# On the choice of biaxial strain in the (001) plane that gives CuO (Cmce) a desired volume per atom

For CuO (Cmce), the aim is to find the biaxial strain in the (001) plane at which the volume per atom comes to 10.68 Å³ within 0.03 Å³. Calculations with rev-vdW-DF2, carried out in VASP 6.6.1, settle the matter. Runs are possible at no settings other than -2.4, -1.2, 0, +1.2 and +2.4 %, so the question can be answered only to within the spacing of this set.

The first run, at 0 %, gives 10.34 Å³.

It is known that stretching a crystal usually gives it more volume. With the current value too low, this fixes the side on which the search must continue, and the run with +2.4 % returned 10.66 Å³.

The value is within the tolerance, so the search stops at this point.